### Target band gap for AlGaIn2S6 (P-6m2): search over pressure

For AlGaIn2S6 (P-6m2), we look for the pressure at which the band gap equals 0.258 eV to within 0.010 eV. Each run uses PBE in VASP. The available runs cover 0, 1, 2 and 3 GPa and no other settings.

We start at 2 GPa and obtain 0.330 eV. The first value is too high, and one point gives no direction. The run at 1 GPa returns 0.257 eV. That meets the target of 0.258 eV within the tolerance. The search ends after two runs. An interpolation between the runs puts the exact value of 0.258 eV at about 1.01 GPa.